## Finding the biaxial strain in the (10-10) plane that sets the mean nearest-neighbour distance of MgZn5O6 (P31m)

We ask at which biaxial strain in the (10-10) plane the mean nearest-neighbour distance of MgZn5O6 (P31m) reaches 1.966 Å, within 0.001 Å. PBEsol calculations in VASP answer this. Calculations are available only at -1, 0, +1 and +2 %.

We start at 0 %. This gives 1.972 Å. Because stretching a crystal usually moves its atoms apart, a result that is too high points to -1 %. That setting gives 1.966 Å. The tolerance is met, and the search ends here.